Which of 11 crystals that contain magnesium has a band gap of 3.8 eV, within 0.2 eV? We calculate the band gap with G0W0@PBEsol in VASP, one candidate at a time. The structures come from an earlier relaxation with LDA. For each candidate, the table gives the known mean atomic mass.

| candidate | structure | mean atomic mass (u) |
|---|---|---|
| MgHf2ZnO6 | R3 | 54.3 |
| MgZnSi2O6 | R3 | 24.2 |
| MgZnSe2 | R3m | 61.9 |
| Mg2CdO3 | P-3m1 | 34.8 |
| Mg2ZnO3 | P-3m1 | 27.0 |
| MgHgS2 | R3m | 72.3 |
| Mg2ZnCdO4 | P3m1 | 36.3 |
| MgZnSn2O6 | R3 | 42.3 |
| MgZnSeS | P3m1 | 50.2 |
| MgTiO3 | R-3 | 24.0 |
| MgSnO3 | R-3 | 38.2 |

Earlier results on crystals that contain magnesium point to a trend: where the mean atomic mass is higher, the band gap is mostly smaller. This trend guides the choice.

For Mg2ZnCdO4, our first candidate, the band gap is 2.2 eV. That is too low, so we turn to a crystal with a lower mean atomic mass: MgTiO3, with 24.0 u. It gives 5.9 eV. The last two results, on a straight line, place the target at a mean atomic mass near 31.0 u. Mg2CdO3 lies closest with 34.8 u and gives 3.9 eV. The result lies within the tolerance of the target, which makes this the crystal we seek.